## Crystals of space group Cmmm screened by band gap

The question is which of 13 crystals of space group Cmmm reaches a band gap of 2.16 eV to within 0.10 eV. Candidates are calculated one after another with WC in GPAW.

For each candidate, the mean nearest-neighbour distance is already available from previous calculations, as follows.

| candidate | mean nearest-neighbour distance (Å) |
|---|---|
| SiGeO4 | 1.81 |
| TaWSi2Ge2 | 2.67 |
| YTaO4 | 2.02 |
| Ta2O5 | 1.94 |
| LuTaO4 | 2.02 |
| AuSn | 3.00 |
| TiMo | 2.65 |
| TiSiO4 | 1.83 |
| WMo | 2.73 |
| SnSiO4 | 1.84 |
| HfSnO4 | 2.07 |
| ScSbO4 | 2.00 |
| ZrSiO4 | 1.86 |

Within crystals of space group Cmmm, the mean nearest-neighbour distance and the band gap have so far tended to move in opposite directions, those with a larger mean nearest-neighbour distance mostly having a smaller band gap. This informs the selection.

The first candidate is TaWSi2Ge2, and its band gap comes out at 0.00 eV. Since the value lies below the target, ZrSiO4 is chosen for its smaller mean nearest-neighbour distance of 1.86 Å. Its result is 1.46 eV. This is too low, so a crystal with a smaller mean nearest-neighbour distance is taken next: SiGeO4, with 1.81 Å. It gives 2.89 eV. Above target. Next: SnSiO4, larger mean nearest-neighbour distance (1.84 Å). Result: 2.14 eV. This crystal is therefore the one sought, and no further candidates are examined.